## A search among crystals that contain palladium for a prescribed heat capacity at 300 K

Calculations with PET-OMAD-S in UPET 0.3.1 are used to identify which of 16 crystals that contain palladium has a heat capacity at 300 K of 17.9 J/(K·mol of atoms), within 0.1 J/(K·mol of atoms). The candidates are treated one at a time. For all candidates, the mean atomic mass is available beforehand. The values are as follows.

```
candidate,mean atomic mass (u)
HfInPd2 (Heusler),126.54
Cu3Pd (Cu3Au type),74.26
VPd (P4/mmm),78.68
CsRb3Pd2C4 (Cm),65.02
Ca2CdPd2 (Immm),81.08
Co3PdSi4 (R3),49.44
HfAlPd2 (Heusler),104.58
YPd3 (Cu3Au type),102.04
Ag3Pd (Cu3Au type),107.51
PdAs2 (Pa-3),85.42
YPdBi (half-Heusler),134.77
InPd3 (I4/mmm),108.52
SrPd (Cmcm),97.02
BaPd2P2 (I4/mmm),82.42
TaPd (P4/mmm),143.69
CoPdO2 (R-3m),49.34
```

For crystals that contain palladium, earlier results indicate that the heat capacity at 300 K is mostly higher where the mean atomic mass is higher. The choice of the next candidate follows this. For Cu3Pd, the first candidate, the calculated heat capacity at 300 K is 24.3 J/(K·mol of atoms). This is too high, so a crystal with a lower mean atomic mass is taken next: CoPdO2, whose mean atomic mass is 49.34 u. It gives 17.9 J/(K·mol of atoms). The result matches the target of 17.9 J/(K·mol of atoms), so this is the crystal that was looked for.